**Screening of crystals of space group P-43m that contain sulfur for a target lattice thermal conductivity at 300 K**

Among 8 crystals of space group P-43m that contain sulfur, the aim was to find one with a lattice thermal conductivity at 300 K of 37.3 W/(m K) within 1.0 W/(m K). The lattice thermal conductivity at 300 K was calculated for one candidate at a time with PET-OMAD-S in UPET.

The table below gives the transverse speed of sound for each candidate, as obtained in previous calculations.

| candidate | transverse speed of sound (km/s) |
|---|---|
| Be4Te3S | 2.98 |
| ZnCd3S4 | 2.11 |
| Be4TeS3 | 3.95 |
| Zn3CdS4 | 2.54 |
| Cd4TeS3 | 1.75 |
| Zn4Se3S | 2.39 |
| Cd4Te3S | 1.48 |
| Cd4Se3S | 1.63 |

Earlier results for crystals of space group P-43m that contain sulfur had shown a tendency for those with a higher transverse speed of sound to have a higher lattice thermal conductivity at 300 K as well, and the search made use of this.

The first candidate was Be4TeS3, for which the lattice thermal conductivity at 300 K came out as 46.8 W/(m K). Since the value exceeded the target, the next candidate had a lower transverse speed of sound. This was Be4Te3S (2.98 km/s), which gave 38.0 W/(m K). With this result, the crystal that was looked for had been found.